### Progress report: searching crystals of three elements for a given density

Among 16 crystals of three elements, I am looking for one with a density of 2.12 g/cm³, within 0.30 g/cm³. I calculate the density one candidate at a time with r2SCAN in VASP.

For every candidate I already have the mean atomic mass, given in this table.

```
candidate             mean atomic mass (u)
Ge4SnC (I-4m2)                       70.21
CdZnS2 (P4/mmm)                      60.48
V2Pd4Si3 (Amm2)                      67.98
In3Te2S (P-3m1)                     105.29
AgAuPb3 (C2)                        185.29
CdNi3N (Pm-3m)                       60.50
ZrHfC2 (R-3m)                        73.43
Sn2SeS (P4/nmm)                      87.11
Al3Sb2N (P3m1)                       56.41
NaLi3Cl4 (Pm-3m)                     23.20
In2Sn3O6 (I4/mmm)                    61.98
Mo2SiGe (Cmmm)                       73.15
TiSiO4 (P-6m2)                       23.32
Hf3Ti2Si3 (P6_3/mcm)                 89.43
TiV3O8 (Pm)                          27.39
Si3Sn3N8 (R3)                        39.46
```

Among crystals of three elements, earlier results show that a higher mean atomic mass mostly goes with a higher density. I let this guide which candidate to try. I started with TiV3O8. Its density comes out as 2.90 g/cm³. Above target, so the next candidate is NaLi3Cl4, with a lower mean atomic mass of 23.20 u. It gives 2.13 g/cm³. This crystal is the one that matches the target of 2.12 g/cm³, so the search is complete.